This record addresses the following question: which of 10 crystals that contain bismuth has a band gap of 2.268 eV, within 0.100 eV? The band gap is calculated for one candidate at a time with r2SCAN in VASP. Before the present calculations, each structure was relaxed with PBEsol.

The mean atomic mass of each candidate is already known and is listed below.

| candidate | mean atomic mass (u) |
|---|---|
| AlInBiAs (Pmm2) | 106.43 |
| TiBiO3 (R3m) | 60.97 |
| K4NbBiCl12 (R-3m) | 49.09 |
| In2Ag2Bi (Cm) | 130.87 |
| InBi (zinc blende) | 161.90 |
| BiSe3 (R3m) | 111.47 |
| LaAlBi2O6 (R3) | 67.98 |
| KBiF6 (P4_2/mcm) | 45.26 |
| SrBiClO2 (Cmcm) | 72.81 |
| AlBiO3 (P4mm) | 56.79 |

Among crystals that contain bismuth, a higher mean atomic mass has mostly gone with a smaller band gap in earlier results, and the search uses this as a guide.

The first candidate is AlInBiAs, with a band gap of 0.000 eV. Since the result is below target, AlBiO3 is chosen for its lower mean atomic mass of 56.79 u. It gives 2.316 eV. This crystal is the one that was sought, and the search ends here.